## Searching among crystals that contain nitrogen for a target band gap

The question in this section is which of 15 crystals that contain nitrogen has a band gap of 0.6 eV, to within 0.1 eV. The band gap was calculated one candidate at a time with PBE+D3(BJ) in SIESTA. The following table shows the mean nearest-neighbour distance of each candidate, which was obtained in earlier calculations.

| candidate | structure | mean nearest-neighbour distance (Å) |
|---|---|---|
| NaNO3 | R-3c | 1.504 |
| InN | wurtzite | 2.188 |
| GaBAsN | P-6m2 | 1.911 |
| BN | zinc blende | 1.568 |
| GaAlN2 | R3m | 1.909 |
| Ga3As2N | I-4m2 | 2.269 |
| Si3Ge3N8 | R3 | 1.775 |
| ZnSiN2 | R-3m | 1.992 |
| In2IN | R3m | 2.662 |
| MgSiN2 | P3m1 | 1.793 |
| MgGeN2 | P3m1 | 1.897 |
| ZnSnN2 | R-3m | 2.248 |
| GaN | wurtzite | 1.962 |
| ZnGeN2 | R-3m | 2.095 |
| Al3As2N | I-4m2 | 2.221 |

Earlier results for crystals that contain nitrogen show that those with a larger mean nearest-neighbour distance mostly have a smaller band gap, and this was used to guide the choice of candidates.

1. The search started with Si3Ge3N8, giving a band gap of 2.9 eV.
2. The value is above the target, so the next candidate has a larger mean nearest-neighbour distance. This is ZnSnN2 (2.248 Å), which gives 0.5 eV.

With 0.5 eV, ZnSnN2 is close enough to 0.6 eV, and the search finished after two runs.